I looked for a maximum gap near the Fermi level of 2.00 eV, within 0.20 eV, among 12 point defects in crystals that contain silicon. Each candidate was calculated in turn, using GFN1-xTB in tblite.

Earlier calculations give the distance to the site's neighbours for each candidate:

| candidate | crystal structure | defect | mean distance to neighbours (Å) |
|---|---|---|---|
| SiGe | Imm2 | 20% As | 2.519 |
| Si4Ge5Sn | Cm | B-doped, cell of 30 atoms | 2.210 |
| Si3N4 | P6_3/m | O-doped, cell of 28 atoms | 1.891 |
| Si5GeN8 | R-3m | Sb-doped, cell of 28 atoms | 2.174 |
| Si4GeC5 | P3m1 | Sb-doped, cell of 40 atoms | 2.216 |
| Si5SnC6 | P3m1 | Ge-doped, cell of 48 atoms | 1.994 |
| SiC2 | P3m1 | 6.25% Ga | 1.951 |
| Si2GeN4 | Cc | Ga-doped, cell of 28 atoms | 1.966 |
| SiC | wurtzite | 12.5% Sb, −0.75% biaxial strain in the (0001) plane | 2.183 |
| Si5Ge3 | Cm | Al-doped, cell of 32 atoms | 2.490 |
| SiC7 | P-42m | Ge-doped, −1% biaxial strain in the (001) plane, cell of 32 atoms | 1.825 |
| Si5Ge6Sn | C2 | Sb-doped, cell of 48 atoms | 2.669 |

Earlier results for point defects in crystals that contain silicon show that those with a larger distance to the site's neighbours mostly have a smaller maximum gap near the Fermi level. I used that to pick the next candidate.

1. The first run was for O-doped Si3N4. It gave a maximum gap near the Fermi level of 4.11 eV.
2. The result was above the target. So I went to a larger distance to the site's neighbours and chose B-doped Si4Ge5Sn (2.210 Å). That gave 0.30 eV.
3. From the last two results, a linear estimate suggests a distance to the site's neighbours of about 2.068 Å. So I ran Ge-doped Si5SnC6, whose distance to the site's neighbours of 1.994 Å is closest. That gave 2.01 eV.

That matches 2.00 eV within the tolerance. This is the one. It took three runs.